The aim is to find the thickness of a hydrogen-capped film with (111) faces at which the band gap of Sn (diamond) reaches 0.858 eV, within 0.030 eV. This is determined by calculations with r2SCAN in VASP. Runs can be carried out at 3.8, 7.6, 11.3 and 15.1 Å and at no other settings.

At 15.1 Å, the first calculation yielded 0.181 eV.

A value that was too low was obtained with the first run, which used an extreme setting. Settings on one side only are left to be tried. 7.6 Å was run next and yielded 0.506 eV.

The last step went in the right direction but not far enough, so the next run was made further on, at 3.8 Å. It gave 0.868 eV.

The target of 0.858 eV is thereby met within the tolerance, and the search was stopped.